A crystal with a chosen Grüneisen parameter among crystals that contain carbon

We looked for a crystal among 10 crystals that contain carbon whose Grüneisen parameter is 1.519, within 0.050, calculating one candidate at a time using PBEsol in VASP. Earlier calculations give the following values of shear modulus for the candidates.

```
candidate,structure,shear modulus (GPa)
Ti3InC,Pm-3m,99.90
Si7C,P-4m2,65.88
TiTaC2,R-3m,219.65
NaCNO,R3m,5.44
Si7C,Amm2,62.12
WC,WC type,295.33
Lu3TlC,Pm-3m,78.80
CaCN2,R-3m,19.28
TiTa3C4,Pm-3m,231.90
LaNi2B2C,I4/mmm,70.62
```

The choice is guided by earlier results for crystals that contain carbon. In these, crystals with a higher shear modulus mostly also have a larger Grüneisen parameter. The first candidate is Si7C (P-4m2), whose Grüneisen parameter comes out at 0.441. Below the target, so the search turns to a higher shear modulus. For WC, with a shear modulus of 295.33 GPa, the result is 1.488. This crystal is the one we were looking for, so the search stops here.